The target is a band gap of 5.03 eV for SiO2 (rutile), with a tolerance of 0.02 eV. The biaxial strain in the (001) plane is varied, and each setting is calculated with PBE in CP2K. Only the values -1.5, -0.75, 0, +0.75 and +1.5 % can be sampled in the calculations.

We start at +0.75 %. The result is 4.91 eV.

Too low so far. To find the direction, a second run is made at 0 %, giving 5.02 eV.

This is within the tolerance of the target. The search ends here.